Among 10 crystals of space group I4mm, one with a Debye temperature of 455 K within 10 K is the goal. We compute the Debye temperature candidate by candidate with PET-MAD-S 1.6 in UPET 0.3.1.

The following table reports the volume per atom of each candidate as known from earlier calculations.

| candidate | volume per atom (Å³) |
|---|---|
| AlGaInAs3 | 21.622 |
| SnP | 22.367 |
| V3W2MoSi3 | 13.859 |
| Hf2TiC2N | 11.518 |
| Zr3HfIn4N8 | 12.414 |
| AlGaInN3 | 10.875 |
| AlGaInSb3 | 26.922 |
| AlGaInP3 | 19.385 |
| TiTaNbC3 | 10.880 |
| ScIrSi3 | 16.068 |

The choice follows a trend from earlier results for crystals of space group I4mm: those with a larger volume per atom mostly have a lower Debye temperature. We begin with Zr3HfIn4N8 and obtain 537 K. To bring the result down, the next candidate is ScIrSi3, whose volume per atom of 16.068 Å³ is larger. It gives 311 K. A straight line through the last two results puts the target at a volume per atom of about 13.740 Å³. Of the candidates left, V3W2MoSi3 comes nearest with 13.859 Å³, and it gives 453 K. The search therefore ends with this crystal, after three runs.